# Target substitution energy: a search among tin-doped crystals

The aim is to find, among 13 tin-doped crystals, one with a substitution energy of 6.3 eV within 0.2 eV. Candidates are calculated one by one using PET-OMat-S in UPET. The candidates and their distance to the site's neighbours, as found in earlier calculations, are as follows.

| candidate | crystal structure | defect | mean distance to neighbours (Å) |
|---|---|---|---|
| K2GeAs2 | Ibam | Sn-doped, cell of 30 atoms | 2.7060 |
| CsBi2 | cubic Laves | Sn-doped, cell of 24 atoms | 3.4501 |
| Ti2InN | P6_3/mmc | Sn-doped, cell of 32 atoms | 2.5197 |
| Al5Cu3Ru2 | P4/mmm | Sn-doped, cell of 40 atoms | 2.8315 |
| LaZnHg2 | Heusler | Sn-doped, cell of 32 atoms | 3.2618 |
| ZrTi4N5 | C2/m | Sn-doped, cell of 30 atoms | 2.1808 |
| In4Sb3As | P-43m | Sn-doped, cell of 32 atoms | 2.8484 |
| W4Si5Ge3 | Amm2 | Sn-doped, cell of 24 atoms | 2.7730 |
| AlFe3 | Fm-3m | Sn-doped, cell of 32 atoms | 2.5699 |
| TiH2 | fluorite | Sn-doped, cell of 48 atoms | 2.4207 |
| ZnAl | WC type | Sn-doped, cell of 36 atoms | 2.9491 |
| GaAlAs2 | P-4m2 | Sn-doped, cell of 32 atoms | 2.6493 |
| Sc3In2N5 | R-3m | Sn-doped, cell of 30 atoms | 2.2677 |

The search draws on a trend seen in earlier results for tin-doped crystals, where a larger distance to the site's neighbours mostly comes with a lower substitution energy. First, Sn-doped TiH2 is calculated, giving 3.8 eV. As the value falls short of the target, a crystal with a smaller distance to the site's neighbours is chosen next. This is Sn-doped ZrTi4N5, at 2.1808 Å, and the result is 6.3 eV. The value is close enough to 6.3 eV, so this is the crystal required.